Which of 8 crystals of space group I-4 has a volume per atom of 27.5 Å³, within 0.7 Å³? The volume per atom is calculated for one candidate at a time with r2SCAN in the unnamed plane-wave code. For each candidate the mean atomic mass is known beforehand:

```
candidate  mean atomic mass (u)
K2GaInS4                     49
YV2InO8                      36
HfGe2SnO8                    48
Ga2CuAuS4                    66
YV2AlO8                      29
CsSb4F13                     48
YV2GaO8                      32
CaCdSn2P4                    64
```

The choice is guided by earlier results for crystals of space group I-4, in which the volume per atom is mostly larger where the mean atomic mass is higher.

Starting with YV2GaO8, the result is 10.8 Å³. Too low, so the search turns to a higher mean atomic mass, choosing CaCdSn2P4 (64 u), which gives 27.3 Å³. It is thus the crystal sought, found after two runs.